## Adjusting pressure to reach a target density in AlBN2 (Amm2)

The task is to find the pressure that brings the density of AlBN2 (Amm2) to 2.856 g/cm³ within 0.009 g/cm³. To this end, calculations were performed with rev-vdW-DF2 in VASP 6.6.1. Only the settings 0, 1, 2 and 3 GPa are open to calculation in the present work.

The initial run was made at 0 GPa and produced 2.787 g/cm³.

It is established that pressure raises the density. Given that the value so far is too low, the next setting to examine is 1 GPa, and its result is 2.856 g/cm³. At 1 GPa, the result of 2.856 g/cm³ lies within the tolerance, and the search was concluded after two runs.